The aim was a minimum direct gap of 0.87 eV for Bi2Se3 (Pnma), to within 0.01 eV, by adjusting the pressure. The calculations used PBEsol in GPAW. The geometries used here come from an earlier relaxation with LDA. Please keep in mind that only 0, 1.5, 3 and 6 GPa can be computed. Intermediate settings are not accessible.

At 0 GPa, the calculation gives 0.89 eV.

An extreme setting was used first, and the value it produced is too high. The remaining options are all on one side, so the next run is at 1.5 GPa, with the result 0.87 eV.

The result is within the tolerance, which ends the search after two runs.